Let's find which of 9 point defects in crystals that contain tin reaches a maximum gap near the Fermi level of 0.748 eV, within 0.100 eV. The maximum gap near the Fermi level of each candidate comes from r2SCAN in VASP, one at a time.

Earlier calculations give us the distance to the site's neighbours for each candidate. They are collected here:

```
candidate  crystal structure                      defect  mean distance to neighbours (Å)
GeSnO4                  Cmmm                      25% Ta                            2.030
Si3Sn3N8                 P-6   S-doped, cell of 28 atoms                            2.162
Si7SnC8                F-43m  Sb-doped, cell of 32 atoms                            2.103
HfSn3O8                 C222                     12.5% N                            2.126
HfSn3S8                 R-3m  Sb-doped, cell of 24 atoms                            2.620
PtSnSe4                    –               25% Al, sheet                            2.569
SiSn                     R3m  Al-doped, cell of 30 atoms                            2.537
Hf3SnO8                 Immm  Al-doped, cell of 24 atoms                            1.965
Sr2HfSnO6               I4/m  In-doped, cell of 40 atoms                            2.125
```

For point defects in crystals that contain tin, the distance to the site's neighbours and the maximum gap near the Fermi level have mostly moved in opposite directions in earlier results: a larger distance to the site's neighbours, a smaller maximum gap near the Fermi level. That tells us where to look next. For the first run we take In-doped Sr2HfSnO6 and get 4.703 eV. We're over the target, so the next candidate should have a larger distance to the site's neighbours. Sb-doped HfSn3S8 has 2.620 Å, and it comes out at 0.210 eV. If we draw a straight line through the last two points, the target sits at a distance to the site's neighbours near 2.561 Å. The closest remaining candidate is PtSnSe4 with 25% Al, at 2.569 Å, which gives 1.011 eV. So where does that leave us? Going by the results so far and the rule we used to steer the search, the crystal we want should have a distance to the site's neighbours somewhere between 2.569 Å and 2.620 Å. None of the candidates we haven't tried yet falls in that window. The closest we got was PtSnSe4 with 25% Al, at 1.011 eV, so after three runs this is where the search ends without a match.